Among 11 crystals that contain sulfur, I looked for one with a minimum direct gap of 0.31 eV (within 0.06 eV), calculating candidates one by one with rev-vdW-DF2 in Quantum ESPRESSO.

Earlier calculations provide the mean nearest-neighbour distance for every candidate, as shown in the following table.

| candidate | structure | mean nearest-neighbour distance (Å) |
|---|---|---|
| ZrSeS | P-3m1 | 2.61 |
| BiSI | Pnma | 2.83 |
| PbSnS2 | R3m | 2.65 |
| MoTeS | P6_3mc | 2.53 |
| ZrSn3S8 | C2/m | 2.58 |
| WSeS | P-3m1 | 2.46 |
| CdSnS2 | R3m | 2.56 |
| CdSnP2S6 | R-3 | 2.20 |
| Mo4Te5S3 | Cm | 2.60 |
| Pb8Se7S | Pmmm | 3.05 |
| BS | P-3m1 | 1.83 |

Among crystals that contain sulfur, a larger mean nearest-neighbour distance has generally gone together with a smaller minimum direct gap in earlier results. The selection here is guided accordingly.

The calculation for BS, the first candidate, gives 3.20 eV. That is too high, so the next candidate should have a larger mean nearest-neighbour distance: Pb8Se7S, at 3.05 Å. It gave 0.33 eV. This crystal is therefore the one that was sought.